Problem: determine the share of Ti replaced by Sn that gives TiO2 (rutile) a density of 6.9 g/cm³ ± 0.1 g/cm³. Method: r2SCAN, as run in the unnamed code. For this question, the available settings are 0, 25, 50, 75 and 100 % only.

The search starts at 50 %. The result there is 5.7 g/cm³.

The value is too low. To learn which way it moves, a second run is made at 0 %, and the result is 4.2 g/cm³.

A straight line through the last two points puts the target near 90 %. We run at 100 %, the nearest available setting, and obtain 6.9 g/cm³.

Since this value is within the tolerance, no further run is needed. In total, the search took three runs.